There are 10 crystals that contain carbon to choose from. The aim is a minimum direct gap of 1.1 eV, within 0.1 eV. Candidates are calculated one after the other with LDA in SIESTA. The crystal structures had been relaxed beforehand with a different method, r2SCAN. The mean atomic mass of all candidates is already available. It is listed below.

\begin{tabular}{lr}
\hline
candidate & mean atomic mass (u) \\
\hline
CaCd2C3N6 (C2/m) & 32.1 \\
K2PtC2 (P-3m1) & 59.5 \\
TiSi3C4 (Amm2) & 22.5 \\
HfSiC2 (P6\_3mc) & 57.6 \\
CuAgC4N6 (Amm2) & 25.3 \\
SrCaC2O6 (Pmc2\_1) & 24.8 \\
Na2PdC2 (P-3m1) & 35.3 \\
GeC (P3m1) & 42.3 \\
SiC (P3m1) & 20.0 \\
Si5SnC6 (C2) & 27.6 \\
\hline
\end{tabular}

Earlier results for crystals that contain carbon help here. In them, mean atomic mass and minimum direct gap mostly move in opposite directions. The choice of candidate follows from this. SiC is the first candidate. It gives a minimum direct gap of 3.1 eV. This is above the target. A higher mean atomic mass should help. GeC has a mean atomic mass of 42.3 u, and its result is 3.2 eV. The result for GeC is further from the target than before. This runs against the rule of thumb. Other factors besides the mean atomic mass play a part. The search continues. Since the result is too high, the next candidate has a higher mean atomic mass. It is K2PtC2, whose mean atomic mass is 59.5 u. The calculation gives 1.0 eV. This value is close enough to 1.1 eV. The search is complete after three runs.